Searching crystals of space group P-3m1 that contain nickel for a chosen c-axis product of resistivity and mean free path

Which of 14 crystals of space group P-3m1 that contain nickel has a c-axis product of resistivity and mean free path of 6.711 ×10⁻¹⁶ Ω m², within 0.500 ×10⁻¹⁶ Ω m²? The c-axis product of resistivity and mean free path is calculated for one candidate at a time with PBE in VASP.

Earlier calculations give the volume per atom of each candidate, as listed below.

```
candidate  volume per atom (Å³)
In2Ni3Au                  15.12
Al3Ni2                    13.88
Ni3Ag2Au                  14.26
NiRu                      12.56
Be2AlNi3                  10.10
Ga3Ni2                    14.16
Al3Ni2Rh                  12.69
FeNi2Pt                   12.64
Al3CoNi2                  11.96
NiPd                      13.38
Ni3AuSn2                  15.31
FeCoNi2                   11.07
BeAl2Ni3                  11.17
FeNi2Ir                   12.36
```

Among crystals of space group P-3m1 that contain nickel, a larger volume per atom mostly goes with a larger c-axis product of resistivity and mean free path, as earlier results show. We use this to choose among the candidates. First, NiPd is calculated. The result is a c-axis product of resistivity and mean free path of 7.317 ×10⁻¹⁶ Ω m². The result is above the target. The next choice is a crystal with a smaller volume per atom: FeNi2Pt, at 12.64 Å³. It gives 11.254 ×10⁻¹⁶ Ω m². Against the expected tendency, FeNi2Pt moved the result away from the target. The volume per atom alone does not determine the outcome. The search goes on. To lower the result, we choose a smaller volume per atom. The candidate FeCoNi2 (11.07 Å³) gives 10.558 ×10⁻¹⁶ Ω m². This is too high, so the next candidate should have a smaller volume per atom. We take Be2AlNi3, whose volume per atom is 10.10 Å³. It gives 6.504 ×10⁻¹⁶ Ω m². This result is within the tolerance, so this is the crystal being sought.